Among 11 films with (001) faces, one is sought whose ionisation energy equals 7.00 eV to within 0.10 eV. Candidates are calculated in turn with r2SCAN, using VASP 6.6.1.

Earlier calculations provide the mean nearest-neighbour distance for every candidate. These values are given in the following table.

```
candidate	crystal structure	film	mean nearest-neighbour distance (Å)
AlN(001)	rock salt	14.2 Å	2.01
Ta2O5(001)	C2/c	8.1 Å	1.84
NaBrO3(001)	P2_13	10.0 Å	1.80
Cs2Se(001)	Pnma	10.7 Å	3.51
TiO2(001)	Pnma	9.0 Å	1.85
TaAlO4(001)	P2/c	4.9 Å	1.83
BiVO4(001)	I4_1/a	11.6 Å	1.82
ZrO2(001)	P2_1/c	5.2 Å	1.99
CaI2(001)	Pnnm	6.8 Å	3.04
TaInO4(001)	P2/c	7.8 Å	1.94
InN(001)	rock salt	18.6 Å	2.32
```

For films with (001) faces, previous results indicate that the ionisation energy is mostly lower where the mean nearest-neighbour distance is larger. The choice of the next candidate is based on this trend.

The search begins with AlN(001). Its ionisation energy is calculated to be 4.89 eV. A smaller mean nearest-neighbour distance is called for, as the last value was too low. For NaBrO3(001), with a mean nearest-neighbour distance of 1.80 Å, the calculation gives 7.06 eV. This crystal therefore meets the requirement, and the search ends.